Finding the strain along [001] under uniaxial stress that gives GeO2 (P4_2/mnm) a set minimum direct gap

Goal: a minimum direct gap of 3.584 eV ± 0.020 eV for GeO2 (P4_2/mnm), by varying the strain along [001] under uniaxial stress. Calculations: HSE06@PBE, GPAW 26.7.0. Each structure was first relaxed with PBEsol. The calculations can be run at -1, 0, +1 and +2 % and at no other setting.

At 0 %: 3.463 eV. The value falls short of the target. A second run at +2 %, to find the direction, gives 3.242 eV. The last two runs, joined by a straight line, point to about -1.1 %. At -1 %, the closest available, the result is 3.578 eV. This is within the tolerance of the target, so the search ends.